Setting the strain along [100] under uniaxial stress for a target uniaxial stress in GaAlAs2 (Cm)

The task is to find the strain along [100] under uniaxial stress at which GaAlAs2 (Cm) has a uniaxial stress of 0.344 GPa, within 0.040 GPa. Calculations with CHGNet 0.3.0, run in the chgnet package, provide the answer. The available runs cover -1.5, -0.75, +0.75 and +1.5 % and nothing in between.

At +1.5 %, the first calculation yields 0.448 GPa. It is known that more stretching needs more tensile stress. With the current value too high, the search moves to +0.75 % and obtains 0.260 GPa. No setting reaches the target of 0.344 GPa. It lies between the results for the neighbouring settings +0.75 % and +1.5 %, but neither is within the tolerance. The closer of the two is +0.75 %, with 0.260 GPa, and a straight line between the two results meets the target at about +1.09 %.